The task is to find, among 10 crystals of space group Cmmm, one with a density of 8.19 g/cm³, within 0.10 g/cm³. Candidates are calculated one after another with vdW-DF-cx in SIESTA. Each candidate is listed with its mean atomic mass, which is known beforehand.

```
candidate   mean atomic mass (u)
CdCoF4                     41.22
CaZnCu4                    59.94
YSc6InN8                   36.59
Al3Au5                    133.22
TiNbSi2                    49.24
RuPbS4                     72.75
Y2ScAlN4                   38.22
Ba3ZrSn2O9                 58.98
TaBiO4                     75.65
GaCuO2                     41.32
```

Among crystals of space group Cmmm, a higher mean atomic mass has mostly gone with a higher density in earlier results. This guides which candidate to try next.

1. Starting with Y2ScAlN4, we obtain 5.06 g/cm³.
2. The result is too low. Going to a higher mean atomic mass leads us to RuPbS4 (mean atomic mass 72.75 u), with a result of 5.40 g/cm³.
3. This is too low, so we move to a crystal with a higher mean atomic mass: TaBiO4, with 75.65 u. It gives 8.73 g/cm³.

After three runs, we stop the search without having found the crystal we were looking for. The rule we followed, together with the values obtained so far, places the wanted mean atomic mass between 72.75 u and 75.65 u. No candidate left on the list lies in that interval. The nearest value we obtained was 8.73 g/cm³, for TaBiO4.